## Pressure required for a given mean nearest-neighbour distance in AlIr (CsCl type)

Task: find the pressure at which AlIr (CsCl type) has a mean nearest-neighbour distance of 2.5705 Å (tolerance 0.0010 Å). Calculations are run with PET-OMAD-S in UPET. No settings other than 0, 2.5, 5 and 7.5 GPa can be run.

Run 1, at 0 GPa: 2.5886 Å. The value so far is too high. Since pressure usually brings the atoms closer together, the next setting was taken on the side this indicates: 2.5 GPa, which gave 2.5793 Å. A straight line through the last two runs reaches the target at about 4.9 GPa. The nearest available setting, 5 GPa, gives 2.5705 Å. The target of 2.5705 Å is met at 5 GPa (2.5705 Å). Total: three runs.